Runs with PBE in Quantum ESPRESSO 7.5 determine at which biaxial strain in the (0001) plane the density of LaLuSO2 (P3m1) comes to 5.71 g/cm³, within 0.01 g/cm³. Calculations are available only at -1.5, -0.75, 0, +0.75 and +1.5 %.

We start at -1.5 % and obtain 5.83 g/cm³. As the value is too high and stretching a crystal usually lowers its density, the next run uses -0.75 %. The result is 5.80 g/cm³. By linear estimate from the last two runs, the target lies at about +1.50 %. The run at +1.5 %, the nearest setting available, gives 5.71 g/cm³. With 5.71 g/cm³ at +1.5 %, the search ends after three runs.